## Finding the shear strain between [001] and [110] that gives Al (fcc) a chosen Fermi velocity

This section looks for the shear strain between [001] and [110] at which the Fermi velocity of Al (fcc) comes to 14.777 ×10⁵ m/s (to within 0.010 ×10⁵ m/s). The calculations use LDA in Elk 10.4.9. The crystal structures had been relaxed beforehand with another method, r2SCAN. The choice of settings is limited to 0, +1.12, +2.25 and +3.38 %, and no further values can be calculated.

Starting at 0 %, we obtain 15.000 ×10⁵ m/s. With the first setting already at the limit of the range and its result too high, every remaining candidate lies on one side. Next in line is +1.12 %, with a result of 14.941 ×10⁵ m/s. A linear estimate from the last two runs puts the target at roughly +4.2 %. We therefore run at +3.38 %, the closest available setting, and obtain 14.777 ×10⁵ m/s. This is within the tolerance of the target, and the search is complete.